Calculations with VASP 6.6.1 at the PBE+D3(BJ) level were used to find the biaxial strain in the (0001) plane for which the mean nearest-neighbour distance of ReMoSe2S2 (P-6m2) lies within 0.0004 Å of 2.4717 Å. I could run the calculations only at the following settings: -1.6, -0.8, 0, +0.8 and +1.6 %.

The starting point was +1.6 %, where the value came out as 2.4728 Å. The last result was too high, and because stretching a crystal usually moves its atoms apart, the following run used 0 %. It returned 2.4693 Å.

The last two runs, joined by a straight line, point to about +1.10 %. I therefore calculated at +0.8 % and obtained 2.4710 Å. This search found no suitable setting. For the neighbouring settings +0.8 % and +1.6 %, the results lie on either side of 2.4717 Å, each outside the tolerance. I take +0.8 %, at 2.4710 Å, as the closest, and linear interpolation suggests about +1.11 %.